The goal is a density of 3.34 g/cm³, to within 0.07 g/cm³, among 9 crystals of space group C222_1 that contain phosphorus. Candidates are calculated one after another with GFN1-xTB in tblite. The table gives the known mean atomic mass of every candidate.

| candidate | mean atomic mass (u) |
|---|---|
| AlGa2P3 | 43.2 |
| AlGa2AsP2 | 50.5 |
| Ga3AsP2 | 57.7 |
| In3As2P | 87.5 |
| In3AsP2 | 80.2 |
| AlGaIn3P5 | 59.6 |
| Al3AsP2 | 36.3 |
| Al3As2P | 43.6 |
| AlGaInP3 | 50.7 |

Guide for the choice: in earlier results for crystals of space group C222_1 that contain phosphorus, the density was mostly higher where the mean atomic mass was higher.

The first candidate is AlGaIn3P5, with a density of 4.05 g/cm³. Since that is too high, Al3As2P, with a lower mean atomic mass of 43.6 u, is next. Result: 3.37 g/cm³. The crystal fits the target 3.34 g/cm³. The search is finished.